This part of the data set records a search for the biaxial strain in the (100) plane that brings the volume per atom of Mg2Zn2SeS3 (Amm2) to 22.366 Å³, to within 0.060 Å³, using calculations with optB88-vdW in SIESTA. Calculations in this data set can be run only at -2, -1, 0, +1 and +2 %, and no intermediate settings are available.

A first calculation at 0 % returns 22.898 Å³.

The value so far was too high, and since stretching a crystal usually gives it more volume, the search moved to -1 %, which gave 22.621 Å³.

A linear estimate from the last two runs places the target near -1.9 %, so the next run is made at the nearest available setting, -2 %. It yields 22.355 Å³.

This meets the target of 22.366 Å³ within the tolerance, and the search stopped after three runs in total.